To find the biaxial strain in the (001) plane that brings the strain normal to the plane of AlGa2Sb3 (C2/m) to 0.66 % (tolerance 0.10 %), we ran a series of PBEsol calculations in VASP. Within this study, runs can be made at -2, -1, +1 and +2 % and at no other setting.

At -2 %, the initial calculation yields 1.33 %. At this stage the result was too high. It is known that a crystal that is stretched in a plane usually gets thinner across it, so +1 % was chosen next, giving -0.50 %. From a straight line through the two most recent points, the target lies at roughly -0.9 %. At -1 %, the closest setting available, we obtain 0.63 %. The result agrees with the target of 0.66 % within the tolerance, so the search stopped here.